At what biaxial strain in the (001) plane does the maximum zone-centre phonon frequency without LO shift of Ga2SbAs (P-4m2) come to 226.41 cm⁻¹? A result within 0.60 cm⁻¹ is accepted, and each run is made with PET-OMat-S in UPET. The settings at which a calculation may be performed are restricted to 0, +1, +2 and +3 %.

At 0 %, the calculation yields 230.75 cm⁻¹. The first run was made at the extreme setting, and the value obtained is too high. Only settings on one side remain, so +1 % is taken next. It gives 226.62 cm⁻¹. The target of 226.41 cm⁻¹ is thus met within the tolerance, and the search is complete after two runs.